The question considered is which of 11 crystals that contain magnesium reaches an effective hole mass of 0.6 mₑ, with a tolerance of 0.1 mₑ. The effective hole mass is computed candidate by candidate, with PBEsol in GPAW 26.7.0. All calculations start from structures previously relaxed with PBE. The minimum direct gap of each candidate is known from earlier calculations and is listed below.

| candidate | structure | minimum direct gap (eV) |
|---|---|---|
| MgCO3 | R-3c | 5.6 |
| MgPb2SeS2 | P3m1 | 0.7 |
| MgCd3S4 | Amm2 | 1.3 |
| Mg2Cd2Te3Se | Amm2 | 1.0 |
| MgZnCdTe3 | P3m1 | 0.9 |
| LiMgP | Pnma | 1.0 |
| Mg5ZnO6 | Cmmm | 3.6 |
| LiMgP | P4/nmm | 1.7 |
| MgZn2CdTe4 | P3m1 | 0.9 |
| MgZn2CdSe4 | P-42m | 1.1 |
| MgBeSe2 | P6_3mc | 2.5 |

The search draws on a tendency seen in earlier results for crystals that contain magnesium, where those with a larger minimum direct gap mostly also have a larger effective hole mass.

The first candidate is MgCO3, with an effective hole mass of 3.2 mₑ. As the result exceeds the target, the next candidate should have a smaller minimum direct gap. MgZn2CdSe4, with 1.1 eV, yields 0.3 mₑ. The straight line through the two most recent results reaches the target at a minimum direct gap of about 1.6 eV. LiMgP (P4/nmm), whose minimum direct gap of 1.7 eV is nearest, yields 0.6 mₑ. As the result falls within the tolerance, this crystal is the one the search was for.